# Search among crystals of space group Cm that contain copper for a crystal with a given net spin moment per atom

This search looked for a crystal among 15 crystals of space group Cm that contain copper whose net spin moment per atom was 0.656 μB to within 0.030 μB. Each candidate was calculated separately with PBEsol in VASP.

Earlier calculations had already given volume per atom for every candidate. These values are listed below.

```
candidate       volume per atom (Å³)
Co4Cu                          10.53
Mg2ZnCd2CuO6                   13.07
MgCd2Cu2HgO6                   13.68
Co4NiCu5                       10.87
Mn2CuBiSe4                     23.89
CoCuSO                         13.29
FeCuSO                         12.78
Mn2CuAsSe4                     22.51
ZrTiCu2                        15.31
CoNiCu2                        10.86
AlNiCu3                        11.83
Mg3Zn2CuO6                     11.76
Zn2CuO3                        11.62
Sc2Al3InCu3O12                 10.84
CdCu5O6                        11.60
```

Among crystals of space group Cm that contain copper, a larger volume per atom had mostly gone with a smaller net spin moment per atom in earlier results, and the choice was guided by this. The search began with Mg3Zn2CuO6, whose net spin moment per atom came out as 0.083 μB. The result was below the target, so the next candidate had a smaller volume per atom. This was Co4Cu (10.53 Å³), which gave 1.250 μB. A straight line through the last two results gave about 11.16 Å³ for the volume per atom at the target. The candidate left closest to this was Co4NiCu5, at 10.87 Å³, and it gave 0.651 μB. The tolerance was met with this crystal, and the search ended.